We look for the biaxial strain in the (0001) plane at which LuY2ScO6 (P3m1) has a density of 6.390 g/cm³ (to within 0.009 g/cm³), using PBE in VASP. Runs can be performed at -0.75, 0, +0.75 and +1.5 %, but not at any intermediate setting.

We start at 0 %, which gives 6.366 g/cm³. Given that stretching a crystal usually lowers its density, we step from a result that is too low to −0.75 %. There we find 6.409 g/cm³. The search ends without a match. Results for −0.75 % and 0 %, two adjacent settings, enclose 6.390 g/cm³ but both miss the tolerance. We report −0.75 %, at 6.409 g/cm³, as the closest, and estimate from a straight line that the target would be reached at about −0.42 %.